# Finding the pressure that sets the shortest interatomic distance of Zr (hcp)

For Zr (hcp), we search for the pressure that gives a shortest interatomic distance of 3.016 Å within 0.010 Å. The runs use r2SCAN in the unnamed plane-wave code. Calculations are available only at -2, -1, 0, 0.9, 2.1, 4.5, 9, 22.5 and 30 GPa.

Run one uses 0 GPa and gives 3.185 Å. The current result is too high. It is known that pressure usually brings the atoms closer together. The search therefore moves to 9 GPa, which gives 3.104 Å. The last two runs suggest, by a straight line, about 18.78 GPa. The closest setting we can use is 22.5 GPa. It yields 3.020 Å. This is within the tolerance of the target, so the search stops.